This section determines the biaxial strain in the (001) plane that brings the density of Si5Ge (Cm) to 2.722 g/cm³ within 0.007 g/cm³. The calculations use r2SCAN in VASP. The setting must come from the list -1.2, 0, +1.2 and +2.4 %, as these are the only values at which a run is possible.

The search opens with a run at 0 %. It yields 2.677 g/cm³. So far the value is too low. Given that stretching a crystal usually lowers its density, the search turns to -1.2 %, where the calculation yields 2.725 g/cm³. Here the result reaches the target of 2.722 g/cm³ within the tolerance, and the search ends.